This search looks for the biaxial strain in the (001) plane at which ScSi4Sn3 (Pm-3m) reaches an in-plane stress of −1.51 GPa, within 0.20 GPa. I ran the calculations with PET-OMat-S in UPET 0.3.1. The available settings are limited to -1.5, -0.75, +0.75 and +1.5 %, and I have no runs at any other value.

I started at −1.5 % and obtained −3.20 GPa.

The last value was too low. Because more stretching needs more tensile stress, I chose +0.75 % for the next run, and it gave 0.88 GPa.

From a straight line through the last two runs I expected the target near −0.57 %. The run at −0.75 %, the nearest setting, gave −1.46 GPa.

The result lies within the tolerance of the target, so no further runs are needed.